We want to find the pressure at which Ga2PN (P-4m2) has a mean nearest-neighbour distance of 2.0826 Å, with a tolerance of 0.0020 Å. To do this, we run PBEsol calculations in the unnamed code at several settings. Only a fixed set of settings is available for the runs, namely 0, 2, 4 and 8 GPa.

At 0 GPa, the starting point, the calculation yields 2.0995 Å. The result so far is too high. Since pressure usually brings the atoms closer together, the next setting should lie on the side that corrects this, so we ran 4 GPa, which gave 2.0769 Å. At 0 GPa we were on one side of the target and at 4 GPa on the other. The next run, at 2 GPa, sits between the two and gives 2.0878 Å. Here the search stops without success. Settings 2 GPa and 4 GPa sit next to each other, and their results fall on either side of 2.0826 Å, but neither is close enough. The nearer one is 2 GPa, which gave 2.0878 Å. Drawing a straight line between the two results puts the target at roughly 3.0 GPa.